For W4TeSe4S3 (Cm), the strain along [010] under uniaxial stress was sought at which the band gap equals 0.858 eV, within 0.002 eV. The answer was obtained from LDA calculations in GPAW 26.7.0. The crystal structures had been relaxed with r2SCAN+D3(BJ) before these calculations were made. No runs can be made at settings other than -1.6, -0.8, 0, +0.8 and +1.6 %.

The search was started at 0 %, where 0.853 eV was obtained. Too low a value was obtained, and one run does not show which way to go. A second run at -1.6 % gave 0.864 eV. A straight line through the last two results gives about -0.73 % for the target. The nearest available setting is -0.8 %, which gave 0.858 eV. At -0.8 %, the value of 0.858 eV meets the target. The search took three runs.